**Strain along [100] under uniaxial stress needed for a chosen minimum direct gap in Zn3HgSe2S2 (Cm)**

Target: a minimum direct gap of 0.90 eV for Zn3HgSe2S2 (Cm), within 0.01 eV. Setting: strain along [100] under uniaxial stress. Method: r2SCAN in VASP. Runs can be done only at -1.5, -0.75, 0, +0.75 and +1.5 %, and at no other settings.

The first run, at 0 %, gives 0.92 eV. The value is too high so far. One run is not enough to tell which direction helps, so we try +1.5 % next, which gives 0.86 eV. A straight line through the last two runs reaches the target at about +0.50 %. The nearest available setting is +0.75 %, which gives 0.89 eV. That falls within tolerance, which finishes the search in three runs.